The question here is at which share of Te replaced by Se the density of NbBiTe4 (Pmn2_1) reaches 6.906 g/cm³, within 0.040 g/cm³. Calculations with PBE+D3(BJ) in GPAW are used to answer it. Only the settings 0, 25, 62.5, 87.5 and 100 % can be used for the calculations.

The search begins at 0 %. The result is 7.487 g/cm³. The starting setting sat at the edge of what is available, and the value it produced is too high. That leaves only settings on one side. Running 25 % next gives 7.315 g/cm³. Drawing a straight line through the last two results gives about 84 % for the target. The closest setting that can be run is 87.5 %. It gives 6.786 g/cm³. From the last two runs, a linear estimate places the target near 73 %. The run at 62.5 %, the nearest available setting, gives 6.926 g/cm³. The value falls within the tolerance of the target, which completes the search in four runs.